Using GPAW 26.7.0 with HSE06@PBE, we change the pressure for LaGa2BiO6 (P4/mmm) until its minimum direct gap lies within 0.010 eV of 4.278 eV. Before the property calculations, each structure was relaxed with PBE. Runs can be done only at 0, 3, 6 and 9 GPa.

The run at 0 GPa comes first and returns 4.184 eV. An extreme setting was tried first. Its result falls short of the target, which leaves settings on one side only. Next: 6 GPa, with 4.375 eV. A straight line through the last two runs reaches the target near 3.0 GPa. The nearest available setting is 3 GPa, which gives 4.281 eV. The result is close enough to 4.278 eV, and the search ends here.